Searching crystals of the Cu3Au type that contain tantalum for a given lattice parameter a

Among 10 crystals of the Cu3Au type that contain tantalum, the goal is a lattice parameter a of 4.18 Å, within 0.02 Å. Candidates are calculated individually with PBE using VASP 6.6.1.

For each candidate, the known mean atomic mass is given in the following table.

| candidate | mean atomic mass (u) |
|---|---|
| BaTa3 | 170 |
| TiTa3 | 148 |
| TaCd3 | 130 |
| TaGe3 | 100 |
| TaSi3 | 66 |
| Ta3Cr | 149 |
| TaAs3 | 101 |
| HfTa3 | 180 |
| Ta3N | 139 |
| CaTa3 | 146 |

Among crystals of the Cu3Au type that contain tantalum, the earlier results show a trend: a higher mean atomic mass mostly comes with a larger lattice parameter a. This tells us where to look.

1. Starting with CaTa3, the calculated lattice parameter a is 4.35 Å.
2. The value is above the target. A crystal with a lower mean atomic mass is needed, so I took TaGe3 (mean atomic mass of 100 u), and it gives 4.13 Å.
3. Drawing a straight line through the last two points, the target corresponds to a mean atomic mass near 110 u. The nearest remaining crystal is TaAs3 (101 u), which gives 4.18 Å.

This crystal matches the target within tolerance, which ends the search.